Calculations with Quantum ESPRESSO, using LDA, are performed candidate by candidate in order to find which of 15 crystals of space group P-3m1 has a density of 13.412 g/cm³, within 0.400 g/cm³.

Each candidate's mean atomic mass is known from the outset and appears in the table that follows.

| candidate | mean atomic mass (u) |
|---|---|
| InAuPd2 | 131.16 |
| Zr3HfSe8 | 90.33 |
| Cd3TeSe2 | 103.80 |
| Sr3ZrTi2O9 | 39.59 |
| WMo3N4 | 65.96 |
| IrRu | 146.64 |
| HfSnS4 | 70.91 |
| Ge3C | 57.48 |
| HfMoN2 | 75.61 |
| NbAlN2 | 36.98 |
| Na3LiS4 | 25.52 |
| K3TaSb2O9 | 45.72 |
| Cu3Pt2 | 116.16 |
| MgBe2N2 | 14.07 |
| BaMg2As2 | 67.16 |

In earlier results for crystals of space group P-3m1, the mean atomic masses and densities have mostly risen together, a higher mean atomic mass usually meaning a higher density. The selection follows this pattern.

We begin with Ge3C, which gives 5.346 g/cm³. As the result falls short of the target, the next candidate should have a higher mean atomic mass. Cu3Pt2, with 116.16 u, yields 13.468 g/cm³. The result agrees with the target of 13.412 g/cm³ to within the tolerance, so this crystal is the one required.